# Which strain along [001] under uniaxial stress gives SrSe2C2N2 (C2/c) the wanted minimum direct gap

The minimum direct gap of SrSe2C2N2 (C2/c) is to be brought to 3.384 eV (tolerance 0.008 eV) by varying the strain along [001] under uniaxial stress. Each run uses PBE+D3(BJ) in SIESTA 5.4.2. Before these calculations, each structure was relaxed with PBEsol. Available settings for the runs: -3.6, -2.4, -1.2 and 0 %. No other values can be run.

At 0 % the first run gives 3.440 eV. The starting setting was the end of the available range, and its value was too high. The search can move in one direction only. Next: -1.2 %, giving 3.389 eV. The target was 3.384 eV, and this result is within tolerance. Done.